**Change in volume per atom of CaTiO3 (cubic perovskite) as a function of pressure**

The aim is to find the pressure at which the change in volume per atom of CaTiO3 (cubic perovskite) equals -3.7 % to within 0.2 %. Calculations were performed with r2SCAN in VASP. Within this data set, the setting takes the values 4, 8, 12 and 16 GPa only.

Starting at 16 GPa, the calculation gives -6.8 %. An end setting was used first and its value is too low. Only one side is left to search, and 8 GPa comes next, with -3.7 %. The deviation from the target of -3.7 % is within the tolerance, and the search ends after two runs.